We wanted to find the biaxial strain in the (0001) plane at which the band gap of Zn2HgS3 (P3m1) came to 0.716 eV, within 0.006 eV, and answered this with r2SCAN calculations in VASP. Only -1, -0.5, 0, +0.5 and +1 % were open to calculation, so the answer had to be chosen from among these values.

We began at 0 % and obtained 0.748 eV.

As the first value was too high and its trend unknown, a second run was made at +1 %, which gave 0.803 eV.

The linear estimate from the last two runs was about -0.58 %. The closest setting available was -0.5 %, and it gave 0.717 eV.

The result was close enough to 0.716 eV, within the tolerance, and the search stopped here.